For Al3In (Cu3Au type), we seek the biaxial strain in the (111) plane giving a strain normal to the plane of -2.0 %, with a tolerance of 0.2 %, from PBE calculations carried out in SIESTA 5.4.2. Calculations are available only at -1.5, -0.75, +0.75 and +1.5 %.

We begin at +0.75 %, which gives -0.9 %. It is known that a crystal that is stretched in a plane usually gets thinner across it. As the result was too high, the search moved to +1.5 % and obtained -1.9 %. The result meets the target of -2.0 % within the tolerance, ending the search after two runs.